The band gap as a selection criterion for films with (001) faces

The band gap is to be calculated with PBEsol in Quantum ESPRESSO, one crystal at a time, until one of 13 films with (001) faces is found with a value of 1.192 eV, within 0.200 eV. Earlier calculations give the mean nearest-neighbour distance for every candidate, as the following table shows.

| candidate | crystal structure | film | mean nearest-neighbour distance (Å) |
|---|---|---|---|
| Al3Ag(001) | C2/m | 14.4 Å | 2.74 |
| NaF(001) | rock salt | 9.3 Å | 2.32 |
| NbPS(001) | Immm | 5.9 Å | 2.42 |
| Al(001) | – | 12 Å, Al at the surface | 2.83 |
| Ti3S2O4(001) | – | 7 Å, S at the surface | 2.01 |
| ZnO(001) | rock salt | 12.8 Å | 2.12 |
| CdO(001) | rock salt | 11.8 Å | 2.34 |
| LaTaO4(001) | P2_1/c | 11.5 Å | 1.99 |
| ScC(001) | rock salt | 18.5 Å | 2.29 |
| CdSnO3(001) | C2/m | 14.1 Å | 2.06 |
| ZrO2(001) | P4_2/mnm | 9.7 Å | 1.98 |
| YNbO4(001) | P2_1 | 5.3 Å | 2.01 |
| Ba2PdO3(001) | Immm | 19.8 Å | 2.24 |

Among films with (001) faces, a larger mean nearest-neighbour distance has mostly gone together with a smaller band gap in earlier results. The search uses this as a guide.

1. We start with CdO(001). Its band gap comes out as 0.000 eV.
2. Because the last result falls short of the target, ZnO(001) is taken next for its smaller mean nearest-neighbour distance of 2.12 Å. Its result is 0.821 eV.
3. The result lies below the target, which points to a smaller mean nearest-neighbour distance. The next candidate is CdSnO3(001), with 2.06 Å, and it gives 0.892 eV.
4. The value is too low. We move to a smaller mean nearest-neighbour distance and take Ti3S2O4(001) (2.01 Å), which gives 1.064 eV.

The result matches the target of 1.192 eV within the tolerance, and this crystal is the one sought. The search ends after four runs.